### Protocol: setting the lattice parameter a of Nb2SiC (R-3m) through the pressure

The question here is which pressure gives Nb2SiC (R-3m) a lattice parameter a of 3.13 Å, to within 0.01 Å. Calculations with PBE, run in Quantum ESPRESSO 7.5, are used to answer it. We can perform runs at 0, 5, 10 and 15 GPa, but at no other settings.

A first calculation at 0 GPa returns 3.18 Å. The present result is too high, and pressure usually shortens the lattice parameters. This points to 10 GPa as the next setting. There the value comes out at 3.13 Å. This value satisfies the tolerance, so the protocol stops at this point.